## Screening of crystals of space group R3 that contain phosphorus for maximum zone-centre phonon frequency without LO shift

Which of 8 crystals of space group R3 that contain phosphorus has a maximum zone-centre phonon frequency without LO shift of 459.4 cm⁻¹, within 20.0 cm⁻¹? The maximum zone-centre phonon frequency without LO shift is calculated for one candidate at a time with PET-OMat-S in UPET 0.3.1. For each candidate, the mean nearest-neighbour distance from earlier calculations is as follows.

| candidate | mean nearest-neighbour distance (Å) |
|---|---|
| TaWMoP3 | 2.481 |
| Cr2BiPO6 | 1.828 |
| TaNb5P6 | 2.429 |
| B6PN5 | 1.616 |
| AlGa5Sb3P3 | 2.471 |
| Li2TaPO6 | 1.804 |
| V3Al3P8 | 2.303 |
| In7As6P | 2.647 |

In earlier results for crystals of space group R3 that contain phosphorus, those with a larger mean nearest-neighbour distance mostly showed a lower maximum zone-centre phonon frequency without LO shift. Candidates are chosen with this in mind.

Calculation begins with Cr2BiPO6, whose maximum zone-centre phonon frequency without LO shift is 796.2 cm⁻¹. Too high, so the search turns to a larger mean nearest-neighbour distance, choosing V3Al3P8 (2.303 Å), which gives 446.6 cm⁻¹. This meets the target of 459.4 cm⁻¹ within the tolerance, so the crystal is the one looked for.